Among 14 films that contain phosphorus, find one with an ionisation energy of 5.60 eV to within 0.05 eV. Each candidate needs its own r2SCAN calculation in VASP. Before these calculations, each crystal structure had been relaxed with PBEsol. From earlier calculations we have the band gap of all candidates. The table lists them.

```
candidate          crystal structure    film  band gap (eV)
Cd2PCl(11-20)                   P3m1   8.6 Å            1.2
B2PN(11-20)                      R3m   7.2 Å            0.4
AlGa2In2P5(11-20)                R3m   6.0 Å            0.8
Li3P(10-10)                 P6_3/mmc  14.6 Å            0.6
CdGeP2(110)                    I-42d   8.1 Å            1.0
Al3As2P(100)                   I-4m2   6.0 Å            0.5
In2BAsP2(100)                  I-4m2   3.8 Å            0.5
B4PN3(11-20)                    P3m1   6.7 Å            1.3
Ga3As2P(10-10)                P6_3mc  10.2 Å            1.3
Al4GaSb4P(11-20)                 R3m   8.5 Å            1.0
Al3In2P5(11-20)                  R3m   8.0 Å            1.6
Al2AsP(010)                   Pmc2_1   6.8 Å            1.7
AlP(110)                 zinc blende  11.6 Å            1.6
Al2Ga3P5(11-20)                  R3m   7.7 Å            1.5
```

Among films that contain phosphorus, a larger band gap mostly goes with a higher ionisation energy. We use this to choose the next candidate.

The first candidate is B2PN(11-20). Its ionisation energy comes out at 5.15 eV.

The value falls short. We choose Li3P(10-10) next, since its band gap, 0.6 eV, is larger. It gives 3.88 eV.

Against the rule of thumb, Li3P(10-10) takes us further from the target. The band gap is clearly not the only factor. We keep going. A larger band gap should bring the value up. So we try Al2AsP(010), at 1.7 eV. The result is 5.59 eV.

That matches 5.60 eV. The search ends after three runs.